We seek a crystal with a mean nearest-neighbour distance of 2.63 Å, within 0.01 Å, among 13 crystals that contain silver. Each candidate is calculated in turn with LDA, using VASP. The mean atomic mass is already known for every candidate. The table below lists it.

```
candidate   structure  mean atomic mass (u)
AlAg3           Fm-3m                    88
InAgAu3          P3m1                   163
NiAgSn         I4/mmm                    95
Ag2PdSn          Pmmn                   110
Al4Ni3Ag         Cmmm                    49
Li2InAg         F-43m                    59
Ag2Se            Cmce                    98
Al3CuAg          P3m1                    50
Zn2InAgSe4         Pm                    84
Hf2Ag          I4/mmm                   155
Fe2Co3Ag3        P4mm                    77
Al2Cu3Ag3          Pm                    71
AgSe             Cccm                    93
```

Earlier results for crystals that contain silver show that a higher mean atomic mass mostly goes with a larger mean nearest-neighbour distance. This trend guides the choice of candidates.

The search starts with Al3CuAg, which gives 2.48 Å.

This result is too low. A crystal with a higher mean atomic mass is taken next. This is Zn2InAgSe4, with a mean atomic mass of 84 u, and it gives 2.44 Å.

The rule of thumb fails for Zn2InAgSe4, whose result lies further from the target. Other factors besides the mean atomic mass must play a role. The search proceeds. Since the result is too low, a candidate with a higher mean atomic mass is chosen. Ag2PdSn has a mean atomic mass of 110 u and gives 2.77 Å.

Drawing a straight line through the two latest results gives a mean atomic mass of roughly 99 u. Among those left, Ag2Se lies nearest, at 98 u. It yields 2.64 Å.

With 2.64 Å, Ag2Se meets the target. The search ended after four runs.